We ask at which strain along [0001] under uniaxial stress the band gap of HfS2 (CdI2 type) reaches 1.007 eV, within 0.009 eV, and answer this with calculations using rev-vdW-DF2 in Quantum ESPRESSO. Only the settings -2, -1, 0, +1 and +2 % enter the calculations, so the answer must come from among them.

A first run at 0 % returns 0.921 eV. We need a second point to find the direction, as the result is too low. At +1 %, the calculation yields 0.968 eV. The linear estimate from the last two runs points to about +1.8 %. We run the nearest available setting, +2 %, and obtain 1.009 eV. This is within the tolerance of the target value, so the search ends.